Calculations with AM05 in SIESTA 5.4.2 were used to find which of 14 crystals that contain indium has an effective electron mass of 0.21 mₑ, within 0.01 mₑ. We calculated one candidate at a time. The table below lists the minimum direct gap of each candidate, taken from earlier calculations.

```
candidate    structure  minimum direct gap (eV)
Al2In3As5        I-4m2                      0.4
Al2In3BP6           Cm                      0.6
InBN2              R3m                      0.9
Al2GaInN4        P-4m2                      1.8
AlGa3In4N8          Pm                      0.5
InPbI3            Cmcm                      1.8
GaInCu2O4        P-3m1                      0.9
Al2In3BN6           Cm                      1.1
InBN2             P3m1                      0.8
InBO3             R-3c                      3.0
AlGaIn2N4          I-4                      1.1
LiInTeSe    I2_12_12_1                      1.5
AlIn2P3           Imm2                      1.4
Al2In3P5         I-4m2                      1.3
```

Among crystals that contain indium, a larger minimum direct gap mostly goes with a larger effective electron mass, according to earlier results. We use this to guide the search.

The first calculation, for AlGaIn2N4, gave 0.13 mₑ. Since the value was below the target, we chose a crystal with a larger minimum direct gap. The choice was LiInTeSe, at 1.5 eV, which gave 0.21 mₑ. It is therefore the crystal that was looked for. The search required two runs.